Selecting from crystals that contain silver by effective electron mass

Sought: a crystal among 8 crystals that contain silver with an effective electron mass of 1.028 mₑ, to within 0.030 mₑ. Calculations use r2SCAN+D3(BJ)-ATM in the unnamed plane-wave code, one candidate after another. The table lists the minimum direct gap for each candidate, taken from earlier calculations.

```
candidate,structure,minimum direct gap (eV)
MgAg2GeSe4,I-4,1.02
TaCuAg2Te4,P-42m,1.79
LiAg3O2,R-3m,1.18
ZnAg2SnS4,Pmn2_1,0.84
LaAgSeO,P3m1,0.30
GaInAg2O4,C2/m,1.30
YAgO2,R-3m,3.52
In2Ag2SeS3,C2,0.74
```

The choice rests on earlier results for crystals that contain silver, in which a larger minimum direct gap mostly comes with a larger effective electron mass.

1. The first candidate is GaInAg2O4, and its effective electron mass comes out as 0.321 mₑ.
2. That lies below the target. Choosing a larger minimum direct gap leads to TaCuAg2Te4, at 1.79 eV, which gives 1.008 mₑ.

This crystal meets the target within the tolerance, which ends the search.